**Screening of crystals of space group P3m1 that contain phosphorus by heat capacity at 300 K**

Among 11 crystals of space group P3m1 that contain phosphorus, a crystal with a heat capacity at 300 K of 16.9 J/(K·mol of atoms), to within 0.2 J/(K·mol of atoms), was sought. Candidates were calculated one after another with PBEsol, using VASP.

The mean atomic mass of each candidate was already known and is listed in the following table.

| candidate | mean atomic mass (u) |
|---|---|
| AlBSbP | 47.6 |
| AlB3P4 | 22.9 |
| AlB2SbP2 | 38.7 |
| AlBP2 | 24.9 |
| AlInSbP | 73.6 |
| InBP2 | 46.9 |
| Al2GaAs2P | 50.8 |
| Ga2AsP | 61.3 |
| Al2GaSb2P | 66.4 |
| AlInP2 | 50.9 |
| Al3Sb2P | 59.2 |

Earlier results for crystals of space group P3m1 that contain phosphorus showed that those with a higher mean atomic mass mostly had a higher heat capacity at 300 K, and this guided the choice of candidates.

For AlInSbP, the first candidate, the calculated heat capacity at 300 K was 23.1 J/(K·mol of atoms). As the value exceeded the target, the next candidate was AlBP2, whose mean atomic mass was lower at 24.9 u. The result was 18.7 J/(K·mol of atoms). To lower the result, a candidate with a lower mean atomic mass was selected, namely AlB3P4 (22.9 u). It gave 16.9 J/(K·mol of atoms). The value agreed with the target of 16.9 J/(K·mol of atoms), so this crystal was taken as the one sought.